The volume per atom of KLaZr2O6 (I-42m) as a function of pressure

The goal is a volume per atom of 13.30 Å³ for KLaZr2O6 (I-42m), with a tolerance of 0.02 Å³. We vary the pressure and calculate each case with PBEsol+D3(BJ) in the unnamed code. Runs can only be made at 0, 1.5, 3 and 4.5 GPa.

The search begins at 0 GPa, and this run gives 13.41 Å³.

Here the result is too high. Since pressure lowers the volume per atom, we can tell where to look rather than guess. The next run uses 1.5 GPa, and it yields 13.29 Å³. This meets the target of 13.30 Å³ within the tolerance. The search took two runs.